## Searching crystals that contain indium for a wanted Debye temperature

The task is to find, among 12 crystals that contain indium, a crystal whose Debye temperature is 451.0 K to within 10.0 K. The Debye temperature is computed with SevenNet-l3i5 in SevenNet, one crystal after another.

The following table gives the known mean atomic mass of each candidate.

| candidate | structure | mean atomic mass (u) |
|---|---|---|
| InSb | wurtzite | 118 |
| In2SbP | R3m | 96 |
| AlInO3 | R-3c | 38 |
| YInN2 | R-3m | 58 |
| LiInS2 | I4_1/amd | 46 |
| Zn2GaIn3O8 | Cm | 48 |
| Ga4InAs5 | I-4m2 | 77 |
| Sc3In2N5 | I4/mmm | 43 |
| YInP2 | P4/mmm | 66 |
| Ga4InAs5 | Imm2 | 77 |
| GaInP2N4O2 | P1 | 33 |
| Lu3In2P5 | C2/m | 91 |

In earlier work on crystals that contain indium, crystals with a higher mean atomic mass mostly had a lower Debye temperature. We rely on this trend, within crystals that contain indium, to pick the next candidate. For InSb, the first crystal we calculate, the Debye temperature is 146.4 K. With the value too low, the next choice is YInN2, which has a lower mean atomic mass of 58 u and gives 457.4 K. That makes it the crystal we set out to find.